The search covers 10 crystals with the half-Heusler structure that contain nickel, looking for an elastic constant C44 of 29.05 GPa give or take 2.00 GPa. Each candidate is calculated in turn, with SevenNet-l3i5 in SevenNet 0.13.0. Each candidate has a known formation energy from earlier calculations. They are as follows.

\begin{tabular}{lr}
\hline
candidate & formation energy (eV/atom) \\
\hline
VNiSi & -0.3599 \\
VNiAs & -0.2383 \\
HfNiGe & -0.6872 \\
VNiSb & -0.1193 \\
NiRuSi & -0.0149 \\
NiPtSi & -0.6283 \\
ThNiSn & -0.7045 \\
AlCoNi & -0.1017 \\
TiNiGe & -0.7110 \\
TiNiSi & -0.7912 \\
\hline
\end{tabular}

Among crystals with the half-Heusler structure that contain nickel, a higher formation energy has mostly gone with a lower elastic constant C44 in earlier results. The search uses this as a guide, within crystals with the half-Heusler structure that contain nickel.

VNiSi is calculated first and gives 59.43 GPa. That is too high, so next comes a crystal with a higher formation energy: NiRuSi, at −0.0149 eV/atom. It gives 7.75 GPa. On a linear estimate the target needs a formation energy of about −0.1571 eV/atom. Among the remaining candidates, VNiSb is closest at −0.1193 eV/atom. Its result is 34.99 GPa. A straight line through the last two results puts the target at a formation energy of about −0.0965 eV/atom. Of those left, AlCoNi comes nearest (−0.1017 eV/atom) and gives 27.72 GPa. The crystal matches the target of 29.05 GPa, so no further crystals need checking.